**A target density among crystals that contain indium**

Among 17 crystals that contain indium, the aim is to find one whose density equals 4.549 g/cm³ to within 0.200 g/cm³. Candidates are calculated one after another with r2SCAN in VASP 6.6.1. The table below lists each candidate together with its mean atomic mass, which is known beforehand.

```json
[
  {"candidate": "In4SbAs2P (Pm)", "mean atomic mass (u)": 95.23},
  {"candidate": "In4AsP3 (Amm2)", "mean atomic mass (u)": 78.39},
  {"candidate": "AlIn3AsP3 (P3m1)", "mean atomic mass (u)": 67.41},
  {"candidate": "In3Pd8Sn (P-6m2)", "mean atomic mass (u)": 109.54},
  {"candidate": "AlIn2N3 (I-4m2)", "mean atomic mass (u)": 49.77},
  {"candidate": "InPd (P-3m1)", "mean atomic mass (u)": 110.62},
  {"candidate": "Al4InP5 (R3m)", "mean atomic mass (u)": 37.76},
  {"candidate": "InAg (Fd-3m)", "mean atomic mass (u)": 111.34},
  {"candidate": "GaIn4As5 (I-4)", "mean atomic mass (u)": 90.36},
  {"candidate": "Al2In2AsP3 (R3m)", "mean atomic mass (u)": 56.43},
  {"candidate": "In5Cu2Sn (P4mm)", "mean atomic mass (u)": 102.49},
  {"candidate": "In5Ni4Cu (P4/m)", "mean atomic mass (u)": 87.24},
  {"candidate": "GaInCdS4 (Ama2)", "mean atomic mass (u)": 60.74},
  {"candidate": "In2SbAs (P4/nmm)", "mean atomic mass (u)": 106.58},
  {"candidate": "LiInS2 (I4_1/amd)", "mean atomic mass (u)": 46.47},
  {"candidate": "In5SbAs4 (R3m)", "mean atomic mass (u)": 99.55},
  {"candidate": "Sc3InN (Pm-3m)", "mean atomic mass (u)": 52.74}
]
```

Among crystals that contain indium, a higher mean atomic mass mostly goes with a higher density, according to earlier results. The search makes use of this. The first candidate is GaIn4As5, with a density of 5.507 g/cm³. The result lies above the target. The search therefore moves to In4AsP3, whose mean atomic mass is lower at 78.39 u, and obtains 4.930 g/cm³. A linear estimate from the last two results puts the target near a mean atomic mass of 70.49 u. The nearest remaining candidate is AlIn3AsP3 (67.41 u), which yields 4.479 g/cm³. This crystal matches the target 4.549 g/cm³, so the search stops here after three runs.